Target minimum direct gap within crystals that contain phosphorus: candidate search

The minimum direct gap is calculated with AM05 in ABINIT 10.8.3 for one candidate at a time, until one of 13 crystals that contain phosphorus gives 0.371 eV within 0.080 eV. Relaxation of the crystal structures had been carried out with r2SCAN in advance.

For each candidate, the known mean atomic mass is given in the following table.

| candidate | structure | mean atomic mass (u) |
|---|---|---|
| Ga3AsP2 | I-4m2 | 57.7 |
| NaLi2P | Heusler | 17.0 |
| AlIn5As2P4 | P3m1 | 72.9 |
| Al3AsP2 | I-4m2 | 36.3 |
| AlInAsP | R3m | 61.9 |
| B2PN | P-4m2 | 16.7 |
| Al2Ga3InP6 | P3m1 | 47.0 |
| AlGaAsP | R3m | 50.7 |
| B2SbP | P-4m2 | 43.6 |
| Al2In3As3P2 | R3m | 68.5 |
| B2AsP | P-4m2 | 31.9 |
| AlPO4 | P6_422 | 20.3 |
| In3AsP2 | I-4m2 | 80.2 |

Among crystals that contain phosphorus, a higher mean atomic mass has mostly been found together with a smaller minimum direct gap in earlier calculations, and the search is guided accordingly.

1. The first candidate is AlInAsP, with a minimum direct gap of 1.167 eV.
2. Since the value is too high, AlIn5As2P4 is calculated next for its higher mean atomic mass of 72.9 u. The result is 0.441 eV.

This crystal is therefore the one that was sought, and the search ends.